You vary the strain along [100] under uniaxial stress for NaZnP2HO7 (P-1) until its volume per atom comes to 11.36 Å³ within 0.01 Å³. The calculations run in SevenNet 0.13.0 with SevenNet-l3i5. For this task, you pick your runs from -3, -1.5, 0, +1.5 and +3 % and from nothing else.

At 0 %, the first calculation yields 11.31 Å³.

The current value is too low. From physics we know that stretching a crystal usually gives it more volume, so +3 % is the sensible next choice. It yields 11.42 Å³.

A straight line through the last two runs reaches the target at about +1.4 %. The nearest available setting is +1.5 %, which gives 11.36 Å³.

That meets the target within the tolerance. The search ends here, after three runs.